We want the strain along [001] under uniaxial stress at which the uniaxial stress of Li3Au (Fm-3m) comes to -0.13 GPa, give or take 0.01 GPa. Calculations with SCAN in VASP should tell us. For this study, runs are limited to -3, -1.5, +1.5 and +3 %, with nothing in between.

Our first run is at +3 %. It comes out at 0.14 GPa. So far the result is too high. We know that more stretching needs more tensile stress, so that points to -1.5 % as the next setting. It gives -0.11 GPa. The step helped but did not reach the target, so the next run goes further, to -3 %. It comes out at -0.18 GPa. Bottom line: no available setting meets the tolerance. The results for neighbours -3 % and -1.5 % sit on either side of -0.13 GPa. The nearer one is -1.5 %, at -0.11 GPa, and a straight-line fit between the two reaches the target at about -1.9 %.